**Determination of the biaxial strain in the (0001) plane at which MgZnO2 (R-3m) attains a given volume per atom**

For MgZnO2 (R-3m), the volume per atom depends on the biaxial strain in the (0001) plane. The aim is to find the setting that gives 10.066 Å³ within a tolerance of 0.030 Å³, and PBE+D3(BJ) calculations in SIESTA 5.4.2 are used for this. Only a limited set of settings is available for the calculations, namely 0, +1.5, +3 and +4.5 %.

The search is begun at 0 %, where 9.645 Å³ is found. It is known that stretching a crystal usually gives it more volume. With the current value too low, the setting is therefore moved to +3 %, and 10.049 Å³ is obtained. The target of 10.066 Å³ is thus met within the tolerance, and the search is complete after two runs.